Which of 11 crystals of the CdI2 type has a Fermi velocity of 4.25 ×10⁵ m/s, within 0.40 ×10⁵ m/s? The Fermi velocity is calculated with r2SCAN in GPAW for one candidate at a time. All structures used here had first been relaxed with PBE.

For all candidates, the mean atomic mass is known beforehand. It is listed below.

```
candidate  mean atomic mass (u)
PtTe2                     150.1
RhTe2                     119.4
Al2Cu                      39.2
Al2Si                      27.3
PdPt2                     165.5
PdTe2                     120.5
AuPt2                     195.7
Ta2N                      125.3
TiTe2                     101.0
Ag2Au                     137.6
Pt2Rh                     164.4
```

Previous results for crystals of the CdI2 type show mean atomic mass and Fermi velocity mostly moving in opposite directions, those with a higher mean atomic mass having a lower Fermi velocity. This guides the selection.

First, RhTe2 is calculated. Its Fermi velocity comes out as 6.19 ×10⁵ m/s. To bring the value down, a crystal with a higher mean atomic mass is needed. PtTe2, with 150.1 u, gives 5.39 ×10⁵ m/s. A straight line through the last two results suggests a mean atomic mass near 193.8 u. AuPt2, at 195.7 u, is the nearest remaining candidate and yields 4.18 ×10⁵ m/s. The result agrees with 4.25 ×10⁵ m/s within the tolerance, which identifies this crystal as the one sought.